Which thickness of a film with (010) faces brings the band gap of Mg2TeS (Cm) to 2.307 eV, within 0.030 eV, can be answered with PBE calculations in VASP 6.6.1, and that is what was done here. We can run the calculation at 4.3, 6.5, 8.7 and 10.8 Å and at no other setting.

The search begins at 4.3 Å, which gives 3.000 eV.

The first run used the setting at the very end of the range, and its result was too high, so the search continued with the settings on the only side left, beginning with 6.5 Å. It gave 2.436 eV.

The change was in the right direction, though not enough of it, so the next run continues to 10.8 Å. The result is 2.296 eV.

With 2.296 eV at 10.8 Å, the target of 2.307 eV is reached within tolerance, which took three runs.